Which of 12 crystals that contain vanadium has a mean nearest-neighbour distance of 2.1302 Å, within 0.0200 Å? The mean nearest-neighbour distance is calculated with SevenNet-l3i5 in SevenNet 0.13.0, one candidate at a time. Listed below is the mean atomic mass, already available, for each candidate.

| candidate | structure | mean atomic mass (u) |
|---|---|---|
| Ca2VO4 | I4/mmm | 27.87 |
| V4CN3 | Pm-3m | 32.23 |
| VGaO4 | Cmmm | 30.78 |
| V2CoNiSi2 | P-4m2 | 45.95 |
| Hf2Nb2VC5 | R3m | 65.38 |
| TiNbV2O8 | Pmmm | 30.89 |
| Ti2TaVSi8 | C222 | 46.03 |
| V2HgP4O14 | P-1 | 30.97 |
| TaVO5 | P2_1/m | 44.56 |
| VCu2BrN2 | P-6m2 | 47.66 |
| HfTiVN3 | P3m1 | 53.22 |
| NbVC2 | R-3m | 41.97 |

Earlier results for crystals that contain vanadium show that those with a higher mean atomic mass mostly have a larger mean nearest-neighbour distance. This guides the choice. Ti2TaVSi8 is calculated first and gives a mean nearest-neighbour distance of 2.5197 Å. A value above the target calls for a lower mean atomic mass. The choice is Ca2VO4, whose mean atomic mass is 27.87 u, and its result is 2.0291 Å. By a linear estimate from the last two results, the target corresponds to a mean atomic mass near 31.61 u. V4CN3, with 32.23 u, is the closest remaining candidate and gives 2.0636 Å. A linear estimate places the target at a mean atomic mass of about 40.65 u. Among those not yet calculated, NbVC2 comes closest with 41.97 u. It yields 2.1500 Å. The target was 2.1302 Å. This crystal meets it within the tolerance, so the search stops here.